At which biaxial strain in the (001) plane does the volume per atom of TaNbO5 (Pm) reach 14.071 Å³, to within 0.030 Å³? Calculations with MACE-MPA-0 in MACE answer this. The available settings are -1.5, -0.75, +0.75 and +1.5 %, and no others.

The first run, at −0.75 %, gives 14.196 Å³. The value so far is too high. Since stretching a crystal usually gives it more volume, the next setting is −1.5 %, on the side this points to. It gives 14.064 Å³. This is close enough, and the search ends. Between the runs, an interpolation puts exactly 14.071 Å³ at about −1.460 %.